For Ta2B (I4/mcm), we look for the share of B replaced by C that brings the density to 16.28 g/cm³, within 0.04 g/cm³. Each setting is calculated with PBEsol, using the unnamed code. Possible runs are restricted to the settings 0, 25, 50, 75 and 100 %.

We start at 75 % and obtain 16.09 g/cm³. This is too low, and one run does not show which way to go, so a second run is made at 50 %. It gives 15.87 g/cm³.

A linear estimate through the two latest runs points to about 97 %. Taking the nearest setting, 100 %, we obtain 16.29 g/cm³. With this, the target 16.28 g/cm³ is met within the tolerance. The search is complete.

The table below lists all runs described above, in the order in which they were made.

| share replaced (%) | density (g/cm³) |
|---|---|
| 75 | 16.09 |
| 50 | 15.87 |
| 100 | 16.29 |